Aim: among 13 crystals of space group Pc, find one with a lattice parameter a of 5.021 Å (tolerance 0.070 Å). Each candidate is calculated in turn with LDA, using CP2K.

The mean atomic mass of each candidate is already known:

| candidate | mean atomic mass (u) |
|---|---|
| Zn2SiGeP4 | 44.42 |
| Mg2SiGeN4 | 25.67 |
| In4As3P | 89.38 |
| ScIn3N4 | 55.68 |
| Zn2SiGeN4 | 35.94 |
| ZrVSe4 | 76.34 |
| TiSnS4 | 49.14 |
| Al4As3P | 45.46 |
| Ga4As3P | 66.83 |
| ZnSe2C2 | 49.47 |
| Zn2SiGeAs4 | 66.40 |
| AlIn3N4 | 53.43 |
| AlBSbAs | 58.62 |

Earlier results for crystals of space group Pc show that those with a higher mean atomic mass mostly have a larger lattice parameter a. Used this to choose the next candidate.

The first crystal calculated is AlIn3N4, giving 5.525 Å. Going to a lower mean atomic mass because the value is too high: Zn2SiGeP4, mean atomic mass 44.42 u, result 6.182 Å. Zn2SiGeP4 breaks the rule of thumb, moving away from the target. So the mean atomic mass does not settle the matter by itself. Carrying on. Result above target. Next candidate Mg2SiGeN4, whose mean atomic mass of 25.67 u is lower. It gives 5.056 Å. Match found: this is the crystal that was looked for. Search closed.